Finding the pressure that gives Ga2TeSe (R3m) a chosen mean nearest-neighbour distance

The question is this. At what pressure does the mean nearest-neighbour distance of Ga2TeSe (R3m) reach 2.467 Å, within 0.004 Å? We answer it with PBE+D3(BJ) calculations in VASP 6.6.1. Only a fixed set of settings is allowed: 0, 2, 4 and 8 GPa.

We start at 0 GPa. The result is 2.513 Å. The current value is too high. It is known that pressure usually brings the atoms closer together. This points towards 2 GPa, which gives 2.489 Å. A straight line through the last two runs reaches the target at about 3.8 GPa. The nearest setting available is 4 GPa. It gives 2.468 Å. This is within the tolerance, so the search ends.